Which of 14 crystals of space group R3m that contain phosphorus comes to an elastic constant C33 of 136.38 GPa, within 3.00 GPa, was determined through successive SevenNet-l3i5 calculations in SevenNet 0.13.0, one candidate per run. The formation energy of each candidate is known from earlier calculations and is listed in the following table.

```
candidate    formation energy (eV/atom)
GaInSbP                           -0.11
InTlP2                             0.00
Zn2AlInP2S2                       -0.59
Al5AsP4                           -0.61
Al5As3P2                          -0.56
Al4InP5                           -0.54
AlGa6As4P3                        -0.39
Al3Ga2Sb2P3                       -0.33
Al4AsP3                           -0.61
Ga6InSb5P2                        -0.14
Ga5SbAs3P                         -0.30
Ga3In2P5                          -0.31
Al5As2P3                          -0.59
Al4Sb2AsP                         -0.32
```

In earlier results for crystals of space group R3m that contain phosphorus, the elastic constant C33 mostly falls as the formation energy rises, and this relation guided which candidate came next. A calculation for Al3Ga2Sb2P3, the first candidate, yields 113.59 GPa. Too low a value calls for a lower formation energy, so Al5As3P2, with -0.56 eV/atom, follows and gives 134.48 GPa. This crystal is therefore the one that was sought, and the search ended there.